The question here is which strain along [100] under uniaxial stress brings the density of BaCu2S2 (I4/mmm) to 5.775 g/cm³, with a tolerance of 0.007 g/cm³. The runs were done with PET-MAD-S 1.6 in UPET. Keep in mind that runs can be done only at -2, -1, 0, +1 and +2 %.

At 0 %, the first result is 5.739 g/cm³. Our value is too low. It is known that stretching a crystal usually lowers its density. Following that, we try -1 % and obtain 5.773 g/cm³. This is within the tolerance, so the search ends here.